At what pressure does the change in volume per atom of GaInTe2 (I222) reach -12.5 %, within 0.4 %? We answer this with MACE-MPA-0 calculations in MACE 0.3.16. We can carry out calculations at 1, 2, 3 and 4 GPa, and at no other settings.

A first calculation at 2 GPa yields -7.3 %.

Too high, but a single run gives no direction, so we added a run at 3 GPa. It gives -10.2 %.

From the last two runs, a linear estimate gives roughly 3.8 GPa. The run at 4 GPa, the closest available, yields -12.7 %.

Close enough to -12.5 %, so the search is complete.